One candidate at a time, PW91 calculations in SIESTA are used to find which of 10 point defects in crystals that contain sulfur reaches a change in volume per atom of 1.898 %, to within 0.200 %.

Values of distance to the site's neighbours for the candidates are known from earlier calculations and are given in the following table.

\begin{tabular}{lrrr}
\hline
candidate & crystal structure & defect & mean distance to neighbours (Å) \\
\hline
Cd2SeS & P3m1 & 16.7\% Ag & 2.638 \\
LiCo2S2O2 & Cm & 25\% P & 2.269 \\
CdZnS2 & P3m1 & Al-doped, cell of 36 atoms & 2.380 \\
Zn2HgS3 & P6\_3mc & In-doped, cell of 36 atoms & 2.587 \\
Zn8SeS7 & Pm & 12.5\% Al & 2.344 \\
Ni3S4 & Fd-3m & 16.7\% Ga & 2.426 \\
ZnS & Imm2 & 25\% P, +0.75\% biaxial strain in the (110) plane & 2.327 \\
CdPb3S4 & Pmmm & 16.7\% Sb & 2.839 \\
MgZn2Cd3S6 & P3m1 & In-doped, cell of 36 atoms & 2.606 \\
Zn2SeS & Pmn2\_1 & 25\% As & 2.447 \\
\hline
\end{tabular}

Previous results show that, for point defects in crystals that contain sulfur, the distances to the site's neighbours and changes in volume per atom mostly move in opposite directions: a larger distance to the site's neighbours goes with a smaller change in volume per atom. The choice was made accordingly. First run, CdPb3S4 with 16.7% Sb: change in volume per atom −1.283 %. Too low. Next is Cd2SeS with 16.7% Ag, whose distance to the site's neighbours is smaller (2.638 Å). Result: −1.427 %. Departure from the rule of thumb at Cd2SeS with 16.7% Ag: the result moved away from the target. More than the distance to the site's neighbours is involved. The search is continued. Since the result is too low, Zn2SeS with 25% As follows, its distance to the site's neighbours being smaller at 2.447 Å. It gives 1.820 %. The crystal sought is therefore this one. No further candidates were examined.